The question is which of 14 crystals of space group I-4 has a band gap of 1.9 eV, to within 0.2 eV. We answer it with revTPSS calculations in VASP 6.6.1, one candidate at a time. We use crystal structures that were previously relaxed with PBEsol. The table below lists the mean atomic mass of each candidate, which is known beforehand.

| candidate | mean atomic mass (u) |
|---|---|
| Si5GeN8 | 23.2 |
| Si2GeSnN4 | 37.9 |
| ScAl2InN4 | 33.7 |
| SiGe5N8 | 35.9 |
| HfZnCu2Se4 | 85.9 |
| Li3AgH8N4 | 12.0 |
| Li3InH8N4 | 12.5 |
| SiGeSn2O8 | 38.8 |
| TiZnCu2Se4 | 69.5 |
| AlPO4 | 20.3 |
| MgCdGe2P4 | 50.7 |
| HfZnCu2S4 | 62.4 |
| SrZrRuPbO6 | 58.3 |
| AlAsO4 | 27.7 |

Among crystals of space group I-4, a higher mean atomic mass mostly goes with a smaller band gap in earlier results. We use this trend to choose the next candidate.

The search begins with Li3InH8N4, which yields 1.4 eV.

Since the result is too low, the next candidate has a lower mean atomic mass. For Li3AgH8N4 (12.0 u), we obtain 1.9 eV.

With this result, the search finds the crystal that matches the target of 1.9 eV.